Searching among crystals that contain bismuth for a set value of maximum zone-centre phonon frequency without LO shift

This search covers 11 crystals that contain bismuth. The target is a maximum zone-centre phonon frequency without LO shift of 543 cm⁻¹, within 20 cm⁻¹. PET-OMAD-S calculations in UPET 0.3.1 are run for one candidate at a time.

Earlier calculations give the volume per atom for every candidate. The following table lists them.

| candidate | structure | volume per atom (Å³) |
|---|---|---|
| Al2In2BiAs3 | Amm2 | 27.5 |
| In2Bi3Sb | P-6m2 | 30.6 |
| GaMo6Bi | Pm-3 | 15.9 |
| KBiO3 | cubic perovskite | 14.9 |
| Bi2Sb2Te3S3 | Cm | 28.8 |
| Ca4BiAs | I4mm | 29.2 |
| Li3BiO4 | Pmn2_1 | 11.9 |
| AlGaBi2 | P4/mmm | 24.8 |
| AuBiS2 | P-6m2 | 27.1 |
| TaSiBi | P4/nmm | 19.2 |
| GaInBiAs | R3m | 29.9 |

Within crystals that contain bismuth, the volumes per atom and maximum zone-centre phonon frequencies without LO shift from earlier results mostly move in opposite directions. A larger volume per atom thus points to a lower maximum zone-centre phonon frequency without LO shift. This guides which candidate is tried next. We start with Bi2Sb2Te3S3. The calculation gives 238 cm⁻¹. Too low, so we move to a smaller volume per atom. The candidate is GaMo6Bi, at 15.9 Å³. The calculation yields 248 cm⁻¹. The target is higher than this result. A candidate with a smaller volume per atom is therefore chosen. Li3BiO4, at 11.9 Å³, gives 633 cm⁻¹. The target is estimated at a volume per atom of about 12.8 Å³ by a straight line through the last two points, and KBiO3, with 14.9 Å³, is the closest remaining choice. It gives 542 cm⁻¹. This is the crystal that was looked for. No further candidates need to be checked.